We search among 9 crystals that contain phosphorus for one with a bulk modulus of 117 GPa within 6 GPa, computing one candidate after the other with MACE-MPA-0 in MACE. The table below lists the mean nearest-neighbour distance for each candidate, taken from earlier calculations.

```
candidate,structure,mean nearest-neighbour distance (Å)
Cr2AsP,Pmn2_1,2.37
Cs4Si2As3P,Cm,2.83
MnCo4W3P4,Pm,2.26
Cu4AsP,P4mm,2.42
Al2SbP,P-4m2,2.48
Al4GaIn2As6P,Cm,2.47
LaCuPO,R-3m,2.37
TaNbMo2P4,Pmm2,2.46
AlGaIn6P8,Pm,2.51
```

Earlier results on crystals that contain phosphorus guide the search. In that group, crystals whose mean nearest-neighbour distance is larger mostly have a lower bulk modulus.

The search begins with Cr2AsP and obtains 129 GPa. We need a larger mean nearest-neighbour distance and take Cu4AsP, with 2.42 Å. It returns 120 GPa. That matches the target 117 GPa within the tolerance, and the search stops at this crystal after two runs.